Among 9 crystals that contain potassium, which one has an effective electron mass of 0.309 mₑ to within 0.020 mₑ? I find out by calculating candidates one by one with PBE, in FLEUR. The structures used here had been relaxed beforehand with r2SCAN, not with the method of the calculations themselves.

The band gap of each candidate is known from earlier calculations and is listed below.

```
candidate            band gap (eV)
K3NaH4 (Pmmm)                  2.9
KF (rock salt)                 6.3
KAgBr2 (P-3m1)                 2.3
KCl (rock salt)                5.2
KBr (rock salt)                4.4
RbKH2 (P4/mmm)                 2.8
K2Te (antifluorite)            2.2
K3Sb (Fm-3m)                   0.8
K3Sb (P6_3/mmc)                0.4
```

In earlier results for crystals that contain potassium, crystals with a larger band gap mostly had a larger effective electron mass. I rely on this when picking the next candidate.

The first candidate is K3Sb (Fm-3m), and its effective electron mass comes out as 0.118 mₑ.

Since the result lies below the target, I choose a candidate with a larger band gap. It is K3NaH4 (2.9 eV), and the result is 0.507 mₑ.

On a straight line through the last two results the target lies at a band gap of about 1.8 eV, so I go to K2Te, which comes nearest among the rest at 2.2 eV. It yields 0.302 mₑ.

The search is complete after three runs, since this is the crystal sought.